Which of the crystals that contain oxygen has the wanted band gap

Here is a search problem. Which of these 9 crystals that contain oxygen has a band gap of 2.8 eV to within 0.2 eV? We answer it with GPAW at the MS2 level, one candidate after another. The atomic positions and cell shapes were taken from a relaxation with PBEsol.

The candidates and their known mean atomic mass are as follows.

```
candidate,structure,mean atomic mass (u)
SnO2,fluorite,50
Y2SiGeO7,Cm,36
GaIn3O6,R3,51
NaLiB2O4,Pc,14
In2O3,R-3c,56
KLi2CuO2,I4mm,25
LaScIn2O6,R3,51
SnO2,P4_2/nmc,50
Sc2HfSiO7,Cm,37
```

For crystals that contain oxygen, earlier results show the mean atomic mass and the band gap mostly moving in opposite directions, so a higher mean atomic mass suggests a smaller band gap. That guides our choice. First up is NaLiB2O4, with a result of 5.3 eV. Since the result exceeds the target, the next candidate has a higher mean atomic mass. This is Y2SiGeO7 (36 u), which gives 4.9 eV. Too high a result points to a higher mean atomic mass, and LaScIn2O6, at 51 u, is calculated next, yielding 2.9 eV. The result is close enough, so the search can stop here with this crystal.